**Determination of the pressure that yields a target volume per atom in Al5BP3N3 (Cm)**

For Al5BP3N3 (Cm), the pressure is sought at which the volume per atom comes to 13.488 Å³, with a tolerance of 0.100 Å³. The runs are PET-OMat-S calculations performed in UPET 0.3.1. Runs can be performed at 0, 3, 6 and 12 GPa and at no other settings.

Starting at 0 GPa, the calculation returns 14.122 Å³. The current value is too high. It is known that pressure lowers the volume per atom. The search therefore moves to 6 GPa, which yields 13.449 Å³. The target, 13.488 Å³, is thus reached within the tolerance after two runs. The setting at which the value would be exactly 13.488 Å³ is estimated by interpolation as about 5.65 GPa.